# Candidates among nickel-doped crystals that contain platinum for a chosen change in volume per atom

The search covers 9 nickel-doped crystals that contain platinum, and ends when a candidate with a change in volume per atom of -0.88 %, within 0.02 %, is found. Each PBEsol calculation is done in VASP.

The distance to the site's neighbours of each candidate, known from earlier calculations, is listed below.

| candidate | crystal structure | defect | mean distance to neighbours (Å) |
|---|---|---|---|
| PdPtSi | I-4m2 | Ni-doped, +3% biaxial strain in the (001) plane, cell of 24 atoms | 2.67 |
| Pd2Pt3 | C2/m | Ni-doped, cell of 30 atoms | 2.71 |
| TiPt3 | Cu3Au type | Ni-doped, cell of 32 atoms | 2.71 |
| GaInPt | half-Heusler | Ni-doped, cell of 24 atoms | 2.56 |
| Al3Pt2 | P-3m1 | Ni-doped, cell of 30 atoms | 2.63 |
| PtSn | NiAs type | Ni-doped, cell of 32 atoms | 2.66 |
| Al3CoPtRu | P4mm | Ni-doped, cell of 24 atoms | 2.71 |
| Pt2Si | Fmmm | Ni-doped, +1.2% biaxial strain in the (110) plane, cell of 24 atoms | 2.67 |
| Al2CuPt | P4mm | Ni-doped, cell of 32 atoms | 2.64 |

For nickel-doped crystals that contain platinum, previous results suggest that the change in volume per atom is mostly larger when the distance to the site's neighbours is larger, and the candidates are chosen with this in mind.

1. The first calculation, for Ni-doped Al3CoPtRu, gives a change in volume per atom of -0.78 %.
2. The value is above the target. The next candidate has a smaller distance to the site's neighbours: Ni-doped Pt2Si, at 2.67 Å, which gives -0.63 %.
3. For Ni-doped Pt2Si the result moves away from the target, which shows that the distance to the site's neighbours does not decide everything. As the result is too high, the search moves to a smaller distance to the site's neighbours, choosing Ni-doped Al2CuPt (2.64 Å). This gives -1.00 %.
4. Drawing a straight line through the two latest results gives a distance to the site's neighbours of about 2.65 Å. Ni-doped PtSn, with 2.66 Å, is the nearest of those remaining and gives -0.89 %.

This is the crystal being sought, so the search ends here.